Searching crystals of space group P4/nmm for a target elastic constant C11

One at a time, 12 crystals of space group P4/nmm are calculated with PET-OMat-S in UPET until one shows an elastic constant C11 of 122.3 GPa, within 9.0 GPa. For each candidate, earlier calculations give the volume per atom shown in the table.

| candidate | volume per atom (Å³) |
|---|---|
| LaMgBN | 15.9 |
| NaPbSb | 34.6 |
| LiCdBi | 24.1 |
| ScTiSi | 18.2 |
| Ag2AuPdSn2 | 20.1 |
| TiTaCu | 15.7 |
| TaAlN | 13.4 |
| NiPd2IrGe2 | 15.0 |
| MgScBiSb | 25.3 |
| CoRuAs | 13.3 |
| NaCdSb | 28.4 |
| CoCu4Ag2Rh | 13.6 |

Since earlier results for crystals of space group P4/nmm show a larger volume per atom mostly going with a lower elastic constant C11, the candidates are chosen accordingly.

First comes NaPbSb, with an elastic constant C11 of 23.6 GPa. That is too low, so a crystal with a smaller volume per atom comes next: NaCdSb, whose volume per atom is 28.4 Å³. It gives 47.6 GPa. With the result below the target, Ag2AuPdSn2 is chosen for its smaller volume per atom of 20.1 Å³. It gives 99.7 GPa. Taking a straight line through the last two results, a volume per atom of about 16.5 Å³ should meet the target. This makes LaMgBN, at 15.9 Å³, the next choice, and it gives 139.9 GPa. A straight line through the last two results puts the target at a volume per atom of about 17.7 Å³. Of those left, ScTiSi comes nearest (18.2 Å³), and it gives 138.9 GPa. The search ends here without a suitable crystal. Its guiding rule, applied to the results obtained so far, points to a volume per atom between 18.2 Å³ and 20.1 Å³, yet no remaining candidate lies in this interval. Closest was ScTiSi, with 138.9 GPa.